Calculations with LDA, performed in CP2K, are used to determine the biaxial strain in the (110) plane at which the density of Si2Sn (I-4m2) equals 4.139 g/cm³ to within 0.008 g/cm³. Within this study, a crystal can be evaluated at -1.6, -0.8, 0, +0.8 and +1.6 % only.

The initial setting is −1.6 %. This gives 4.182 g/cm³. The result up to this point is too high. Given that stretching a crystal usually lowers its density, the setting −0.8 % is examined next. It gives 4.142 g/cm³. The result lies within the tolerance, so the search is concluded.